**The band gap of crystals that contain scandium and a search for a chosen value**

In this part I wanted to find out which of 10 crystals that contain scandium has a band gap of 2.011 eV, within 0.070 eV. I calculated the band gap for one candidate at a time with WC in PySCF. Before these calculations, I had relaxed the crystal structures with PBE. For every candidate the mean atomic mass was known beforehand, as shown in the table.

```
candidate	mean atomic mass (u)
ScAl2GaN4 (Pm)	28.08
ScAlN2 (P3m1)	24.99
ScTaPb2Se6 (Fm-3m)	111.41
ScAl2InN4 (Pm)	33.72
ScAl2GaO6 (R3)	26.46
ScAl3N4 (Pm-3m)	22.74
YScAl2N4 (Pm)	30.48
Sr2ScVO6 (I4/m)	36.71
SrCaScVO6 (I-4)	31.96
ScTaPb2O6 (Fm-3m)	73.63
```

My choice was guided by a trend in earlier results for crystals that contain scandium: those with a higher mean atomic mass mostly have a smaller band gap. I started with SrCaScVO6, which gave 1.488 eV. Since the result was below the target, I moved to a lower mean atomic mass and tried ScAl3N4 (22.74 u), which gave 2.017 eV. I took this crystal as the answer, having made two runs.